Finding the biaxial strain in the (001) plane at which CoNi2IrSi4 (Pm) reaches a target mean nearest-neighbour distance

Calculations at the PBEsol level in VASP were used to locate the biaxial strain in the (001) plane at which CoNi2IrSi4 (Pm) attains a mean nearest-neighbour distance of 2.3064 Å, to within 0.0010 Å. Runs can be carried out only at -1.2, 0, +1.2 and +2.4 %, with no intermediate settings.

Starting at 0 %, we obtain 2.2922 Å.

With the current value too low, the choice of the next setting follows from the fact that stretching a crystal usually moves its atoms apart. Accordingly, +1.2 % is calculated next and yields 2.2990 Å.

The linear estimate based on the last two runs is about +2.5 %, and the closest setting that can be used, +2.4 %, gives 2.3059 Å.

This value is within the tolerance, so the search ends after three runs.